The question was which of 11 crystals of four elements had a shear modulus of 110.9 GPa, within 5.0 GPa. We calculated the shear modulus one candidate at a time, with PET-OMat-S in UPET. Each candidate had a volume per atom from previous calculations. These values are listed below.

| candidate | structure | volume per atom (Å³) |
|---|---|---|
| Mn4RhIr3Si4 | Pm | 13.96 |
| ZnCu3Se3S | Pm | 20.53 |
| LaLuB4C4 | P4/m | 10.71 |
| Na3LiBr2Cl2 | Cmm2 | 30.45 |
| MnFe2Ni12Pd | R-3m | 11.34 |
| Al2GaInSb4 | P-4m2 | 31.66 |
| TaV5Si2C4 | P-3m1 | 11.04 |
| Al2GaAsN2 | Imm2 | 14.08 |
| Hf2Ti2NbN5 | I4mm | 10.85 |
| AlGa4InP6 | Cm | 21.75 |
| RbK3Na4Se4 | P-43m | 34.04 |

Earlier results for crystals of four elements showed a pattern. Those with a larger volume per atom mostly had a lower shear modulus. This guided the choice.

1. Al2GaInSb4 was calculated first. The shear modulus was 24.2 GPa.
2. This was too low. We picked Al2GaAsN2, with a smaller volume per atom of 14.08 Å³. The result was 72.9 GPa.
3. The result was below the target. We chose LaLuB4C4, whose volume per atom was smaller at 10.71 Å³. It gave 108.8 GPa.

The crystal matched the target. We stopped here.